### Adjusting pressure to reach a target volume per atom in MnI2 (CdI2 type)

The aim of this series is to determine at which pressure the volume per atom of MnI2 (CdI2 type) reaches 27.78 Å³, within 0.30 Å³. Calculations with rev-vdW-DF2 in VASP 6.6.1 are used to answer this. Only the settings 0, 2, 4, 6 and 8 GPa are open to calculation in the present work.

The initial run was made at 0 GPa and produced 32.89 Å³. The value obtained so far is too high. Since pressure lowers the volume per atom, the next run was made at 2 GPa, which gives 30.35 Å³. On a straight-line estimate through the last two results, the target lies at about 4.0 GPa. The next run was therefore made at 4 GPa, the nearest possible setting, and gave 28.79 Å³. A linear estimate from the last two results places the target at about 5.3 GPa. The run was made at 6 GPa, the closest setting available, and yielded 27.61 Å³. The search is therefore complete, having required four runs in total.